The density of Bi2Se3 (Pnma) should reach 8.93 g/cm³ within 0.05 g/cm³. The pressure is varied to find the point. Method: PET-OMAD-S, program: UPET. The available settings are 0, 1.5, 3 and 6 GPa. No others can be run.

The search starts at 0 GPa, which gives 7.92 g/cm³.
Pressure raises the density. The value so far is too low. So 1.5 GPa is tried next. It gives 8.25 g/cm³.
A straight line through the last two runs reaches the target at about 4.6 GPa. The nearest available setting is 6 GPa. It gives 8.90 g/cm³.
This is within the tolerance. The search ends here.